Calculations with SevenNet-0 in SevenNet were used to determine at which biaxial strain in the (001) plane the density of PrAlSn (I4_1md) comes to 6.031 g/cm³, within 0.020 g/cm³. Runs are available at -3, -1.5, 0, +1.5 and +3 % and at no other settings, which means the setting in question can only be one of these.

The first run, at −3 %, gives 6.198 g/cm³. It is known that stretching a crystal usually lowers its density. With the current value too high, this pointed the search toward 0 %, and the run there gave 6.040 g/cm³. This lies within the tolerance, so the search ends here after two runs.